We looked for a crystal among 11 crystals with the zinc-blende structure whose effective hole mass is 0.51 mₑ, with a tolerance of 0.02 mₑ. Each candidate was calculated in turn with PW91 in FLEUR MaX-R8.1. The structures we used were relaxed beforehand with a different method, PBEsol.

Earlier calculations give us the minimum direct gap of each candidate, listed in the following table.

```
candidate  minimum direct gap (eV)
GaP                           1.84
BeTe                          3.65
GaAs                          0.43
AlP                           3.25
AlSb                          1.51
InP                           0.63
SnC                           0.78
CdTe                          0.70
SiC                           4.58
BN                            8.88
CdSe                          0.56
```

Previous results for crystals with the zinc-blende structure suggest that the minimum direct gap and the effective hole mass tend to rise together: a larger minimum direct gap mostly means a larger effective hole mass. We let this guide our choice.

1. For InP, our first candidate, we get an effective hole mass of 0.12 mₑ.
2. This is lower than we want, so we went to BN, whose minimum direct gap of 8.88 eV is larger. We get 0.52 mₑ.

This crystal fits the target of 0.51 mₑ, and the search ends after two runs.